I look for the biaxial strain in the (001) plane at which the effective electron mass of NaBH8O7 (P-1) comes to 2.59 mₑ, within 0.01 mₑ, using PBE+D3(BJ) in GPAW. I could only run the calculations at -2, -1, 0, +1 and +2 %.

The run at +2 % comes first and gives 2.42 mₑ. The first run uses the setting at one end of the range and gives a value that is too low. Only settings on one side remain, so 0 % comes next. It gives 2.49 mₑ. A straight line through the last two runs reaches the target at about -2.9 %. The nearest available setting is -2 %, which gives 2.59 mₑ. This result is within the tolerance, which ends the search after three runs.